# Adjusting the biaxial strain in the (001) plane to set the density of Li2CN2 (I4/mmm)

We look for the biaxial strain in the (001) plane that brings the density of Li2CN2 (I4/mmm) to 1.69 g/cm³, with a tolerance of 0.01 g/cm³. The calculations use LDA as implemented in VASP 6.6.1. The calculations are limited to a fixed set of settings, namely -3, -1.5, 0, +1.5 and +3 %.

We start at 0 %, which gives 1.62 g/cm³.

It is well established that stretching a crystal usually lowers its density. With the current value too low, the sensible next choice is −3 %, and it yields 1.69 g/cm³. This meets the tolerance, and the search ends here, having taken two runs in total.